Which of 13 crystals of space group P6_3/mmc has a band gap of 7.873 eV, within 0.300 eV? We calculate the band gap one candidate at a time with PBE0@PBE in GPAW. A relaxation with PBEsol provides the crystal structures for these calculations. Below, we list the mean atomic mass of each candidate, available before the search.

```
candidate,mean atomic mass (u)
AlInS3,47.6
Si,28.1
SrO,51.8
NaS,27.5
NaNbSe2,68.5
Sr3ReH7,41.5
KO,27.5
InTlS2,95.8
CsO,74.5
SiO2,20.0
K3Sb,59.8
NaNbS2,45.0
RbMgF3,33.4
```

Earlier results for crystals of space group P6_3/mmc show that those with a higher mean atomic mass mostly have a smaller band gap, and this guides the choice.

For KO, the first candidate, we get 5.091 eV. The result is too low, so we move to a crystal with a lower mean atomic mass: SiO2, with 20.0 u. It gives 7.937 eV. This is the crystal in question, and the search ends after two runs.